The aim was a density of 3.69 g/cm³ for V2CuO6 (P-1), within 0.01 g/cm³, by adjusting the strain along [001] under uniaxial stress. All runs were HSE06 calculations in the unnamed plane-wave code. I should mention that I'm limited to -2, -1, 0, +1 and +2 %, and runs at any other setting aren't possible.

I started at 0 %, which gave 3.67 g/cm³. So far the value had come out too low. As stretching a crystal usually lowers its density, the sensible next step was -2 %, and that run gave 3.72 g/cm³. Drawing a straight line through the last two results gives about -0.8 % for the target. The closest setting I could use was -1 %, and there the result was 3.70 g/cm³. That falls within the tolerance, so no further runs were needed.